Candidates from a set of 9 crystals of the Cu3Au type are calculated one at a time with LDA in CP2K 2026.2, until one shows a maximum zone-centre phonon frequency without LO shift of 159 cm⁻¹ within 6 cm⁻¹.

The following table gives the bulk modulus of each candidate as obtained in earlier calculations.

| candidate | bulk modulus (GPa) |
|---|---|
| Ni3Si | 265 |
| Ni3Ge | 245 |
| YSn3 | 69 |
| ZrZn3 | 121 |
| YPb3 | 62 |
| Ag3Hg | 125 |
| YAl3 | 84 |
| Ti3Hg | 140 |
| YIn3 | 71 |

The choice follows a trend from earlier results for crystals of the Cu3Au type: those with a higher bulk modulus mostly show a higher maximum zone-centre phonon frequency without LO shift. Starting with YIn3, we find a maximum zone-centre phonon frequency without LO shift of 171 cm⁻¹. This is too high, so we turn to a crystal with a lower bulk modulus: YPb3, with 62 GPa, gives 129 cm⁻¹. Being below the target, this points to a crystal with a higher bulk modulus, and YSn3, at 69 GPa, yields 155 cm⁻¹. This crystal therefore matches the target of 159 cm⁻¹, and the search stops after three runs.